# Controlling the mean nearest-neighbour distance of TaNb3N4 (P-6m2) by strain along [0001] under uniaxial stress

For TaNb3N4 (P-6m2), we seek the strain along [0001] under uniaxial stress at which the mean nearest-neighbour distance comes to 2.198 Å within 0.001 Å, using PBEsol calculations in Quantum ESPRESSO 7.5. Calculations are available only at -1.5, -0.75, 0, +0.75 and +1.5 %, so the answer must be chosen from these settings.

In the first run, at -1.5 %, the value obtained is 2.196 Å.

Because stretching a crystal usually moves its atoms apart, a value that is too low calls for a move to -0.75 %. That setting gives 2.201 Å.

The search ends without a match. Neighbouring settings -1.5 % and -0.75 % give results on either side of 2.198 Å, neither within the tolerance. Of the two, -1.5 % comes closest with 2.196 Å. Interpolating linearly between them gives about -1.20 % for the target.